Looking for the pressure that puts the lattice parameter a of ZrO2 (P2_1/c) at 5.0551 Å to within 0.0090 Å, using PET-MAD-S 1.6+D3(BJ) calculations in UPET. The available settings are limited to 0, 4, 8, 12 and 16 GPa, and the answer must be sought among these.

Run 1 at 8 GPa gives 5.0063 Å. 4 GPa is the next setting to try, since the current value is too low and pressure usually shortens the lattice parameters. It comes out at 5.0565 Å. This falls within the tolerance of the target, and the search ends after two runs.